I looked for the thickness of a film with (11-20) faces that brings the minimum direct gap of ZnInAsSe (R3m) to 2.066 eV, within 0.060 eV, using HISS in the unnamed plane-wave code and trying one setting after another. The crystal structures themselves had been relaxed beforehand with HSE06. Runs are possible only at 4.2, 8.3, 12.5 and 16.7 Å, so that is the set of settings to choose from.

The first setting was 8.3 Å, with a result of 2.334 eV. Since the result was too high and one point alone gives no direction, I added a run at 12.5 Å, which came out at 2.047 eV. Since this lies within the tolerance, the search was complete after two runs.